**Picking a crystal by its minimum direct gap from crystals that contain nitrogen**

The goal is a minimum direct gap of 3.58 eV, to within 0.10 eV, among 9 crystals that contain nitrogen. Candidates are calculated one after another with mTASK in VASP 6.6.1. Before the property calculations, each structure was relaxed with HSE06. The mean atomic mass of each candidate is already known:

| candidate | structure | mean atomic mass (u) |
|---|---|---|
| ScAl3N4 | P-43m | 23 |
| ScGa3N4 | P-43m | 39 |
| ScB3N4 | P-43m | 17 |
| GaN | zinc blende | 42 |
| Mg2PN3 | Cmc2_1 | 20 |
| GaBN2 | P3m1 | 27 |
| Hf2CN4 | P-3m1 | 61 |
| CuCSN | P6_3mc | 30 |
| YN | rock salt | 51 |

The mean atomic mass serves as a guide here, since earlier results for crystals that contain nitrogen show that a higher mean atomic mass mostly comes with a smaller minimum direct gap.

First run: CuCSN, giving 3.73 eV.

The value exceeds the target, so the next candidate has a higher mean atomic mass. ScGa3N4, at 39 u, gives 3.53 eV.

That is the crystal sought. Search complete after two runs.